We search for the biaxial strain in the (010) plane that brings the volume per atom of RuWO5 (Amm2) to 13.74 Å³, within 0.02 Å³, using CHGNet 0.3.0 calculations in the chgnet package. The available settings are limited to 0, +0.75, +1.5 and +2.25 %.

We start at 0 % and obtain 13.53 Å³.

Because stretching a crystal usually gives it more volume, a value that is too low points to the next setting, +1.5 %. It gives 13.75 Å³.

This satisfies the target within tolerance, and the search ends.